Adjusting strain along [0001] under uniaxial stress to set the band gap of NaHF2 (R-3m)

The aim was a band gap of 8.98 eV for NaHF2 (R-3m), with a tolerance of 0.01 eV, reached by varying the strain along [0001] under uniaxial stress. All runs were done in GPAW at the HSE06@PBE level. Structural relaxation had been done beforehand with PBEsol. Runs were available for -3.6, -2.4, -1.2 and 0 %, and only for these.

Starting at 0 %, the calculation returned 9.09 eV. Next came −1.2 %, which gave 9.07 eV. It was chosen because the first run, made at an extreme setting, had given a value that was too high, leaving settings on one side only. Moving in the same direction, the next run was at −3.6 %, which gave 8.98 eV. With this the target of 8.98 eV was met within the tolerance, and the search stopped.